A crystal with a target elastic constant C44 among crystals of space group P-4m2

The question is which of 11 crystals of space group P-4m2 has an elastic constant C44 of 70.6 GPa, within 3.0 GPa. I calculated the elastic constant C44 one candidate at a time with PBE in the unnamed plane-wave code.

For each candidate, the mean nearest-neighbour distance is known from earlier calculations and is shown below.

```
candidate   mean nearest-neighbour distance (Å)
Si3Sn                                    2.4546
TaSiC2                                   1.9767
La2FeCoSi2                               2.5658
Ga6BiSb5                                 2.7026
GaAlSb2                                  2.6931
GaAlN2                                   1.9231
InAuSb2                                  2.7433
Al6BiSb5                                 2.7054
In2SbP                                   2.6841
Si3C                                     2.0679
AlInAs2                                  2.5401
```

In earlier results for crystals of space group P-4m2, the ones with a larger mean nearest-neighbour distance mostly had a lower elastic constant C44, which is what I used here.

For Si3Sn, my first candidate, the elastic constant C44 is 56.0 GPa.

That is too low. The next candidate has a smaller mean nearest-neighbour distance. It is TaSiC2, at 1.9767 Å, and it gives 69.5 GPa.

This crystal is the one I was searching for.